### Searching crystals that contain germanium for a target minimum direct gap

Among 12 crystals that contain germanium, we want one whose minimum direct gap comes to 2.655 eV, within 0.100 eV. Calculations run one candidate at a time with revPBE in GPAW. The geometries come from an earlier relaxation with PBEsol. We already have the mean atomic mass for all candidates, as listed below.

| candidate | structure | mean atomic mass (u) |
|---|---|---|
| In2SiGeO7 | Cm | 40 |
| Si4GeSnN8 | Pm | 30 |
| SiGeO4 | P321 | 27 |
| CdGeH2O4 | Pm | 31 |
| TiGeO4 | Cmmm | 31 |
| Si4Ge5Sn | Cm | 59 |
| Ge3N4 | I-43d | 39 |
| Si2GeO6 | C222 | 25 |
| GeSnCO | R3m | 55 |
| GeO2 | P3_121 | 35 |
| SiGeN2O | P2_1 | 29 |
| Cd2GeSnO6 | R3 | 51 |

Earlier results for crystals that contain germanium show that those with a higher mean atomic mass mostly have a smaller minimum direct gap, which helps choose where to look next. The search begins with GeO2. Its minimum direct gap is 3.642 eV. The result is too high, so the next mean atomic mass should be higher. In2SiGeO7 has 40 u. It gives 2.674 eV. So this is the one, and no further candidates need checking.